Calculations with MACE-MPA-0 (MACE) were used to establish which strain along [110] under uniaxial stress brings the volume per atom of HgTe (zinc blende) to 37.267 Å³, with a tolerance of 0.020 Å³. Only the settings -1.6, -0.8, 0, +0.8 and +1.6 % were accessible in the calculations.

A value of 36.840 Å³ is obtained in the first run, at -1.6 %.

So far the result is too low, and stretching a crystal usually gives it more volume. The search therefore moves to 0 %, where the value is 37.068 Å³.

Next, +1.6 % is chosen as the available setting nearest to +1.40 %, where a straight line through the last two results meets the target. It gives 37.258 Å³.

With this value inside the tolerance, the search is complete.